Target: a density of 5.523 g/cm³ for TiNbSi2 (Immm), within 0.007 g/cm³, to be reached by adjusting the strain along [010] under uniaxial stress. Runs use PBEsol in the unnamed code. Runs are possible only at -3.6, -2.4, -1.2 and 0 %.

Starting at 0 %: 5.502 g/cm³.

Stretching a crystal usually lowers its density. With the current value too low, that points to -1.2 %, which gives 5.539 g/cm³. No setting meets the target of 5.523 g/cm³. The results of -1.2 % and 0 %, neighbouring settings, lie on either side of it, but neither is within the tolerance. Closest is -1.2 %, with 5.539 g/cm³. A straight line between the two results reaches 5.523 g/cm³ at about -0.7 %.